### Screening crystals that contain aluminium by mean nearest-neighbour distance

The task: find one of 10 crystals that contain aluminium whose mean nearest-neighbour distance is 1.8142 Å, within 0.0400 Å. We calculate candidates one by one with AM05 in SIESTA 5.4.2. For all candidates the mean atomic mass is known in advance. Here it is:

| candidate | structure | mean atomic mass (u) |
|---|---|---|
| Al2In3BAs6 | Cm | 71.6 |
| AlBN2 | Pmc2_1 | 16.5 |
| TiAl | P4/mmm | 37.4 |
| Al6Ni3PtRh2 | Pmm2 | 61.6 |
| Al2GaBN4 | I-42m | 23.8 |
| Al3InP4 | Amm2 | 40.0 |
| Al2In6SbAs7 | Amm2 | 86.8 |
| AlCoO3 | R-3 | 26.8 |
| Li2AlRhO4 | P-3m1 | 26.0 |
| GaAlSb2 | P-4m2 | 85.1 |

Among crystals that contain aluminium, a higher mean atomic mass mostly goes with a larger mean nearest-neighbour distance, as earlier results show. This guides our next pick. The search begins with AlCoO3, at a mean nearest-neighbour distance of 1.8677 Å. Above the target. Next comes Al2GaBN4, with a lower mean atomic mass of 23.8 u. It gives 1.7258 Å. The result lies below the target. The next candidate needs a higher mean atomic mass. We take Li2AlRhO4 (26.0 u) and get 1.8385 Å. So this crystal is the one we want. The search ends.